At which biaxial strain in the (010) plane does the strain normal to the plane of Al3GaInP5 (Imm2) reach 1.6 %, within 0.1 %? We answer this with PET-OMat-S calculations in UPET 0.3.1. Only the settings -2.4, -1.2, +1.2 and +2.4 % are available for runs.

A first run at +2.4 % gives −1.3 %.

The current value is too low. Since a crystal that is stretched in a plane usually gets thinner across it, we choose −1.2 %, and the result is 0.8 %.

Draw a straight line through the last two results: it hits the target near −2.6 %. The nearest setting we can use is −2.4 %, and it gives 1.6 %.

That is close enough to the target of 1.6 %, and we are done after three runs.